The aim is to find the biaxial strain in the (100) plane at which the density of states near the Fermi level of RhRu (C2/m) reaches 1.14 states/eV per atom, within 0.01 states/eV per atom. This is determined by calculations with PBE in SIESTA. No settings other than -1.6, -0.8, 0, +0.8 and +1.6 % are accessible to calculation.

Starting at 0 %, the calculation gives 1.19 states/eV per atom. The result exceeds the target, but one run does not indicate the direction of change. A second run at -1.6 % gives 1.14 states/eV per atom. This satisfies the tolerance. In total the search comprised two runs.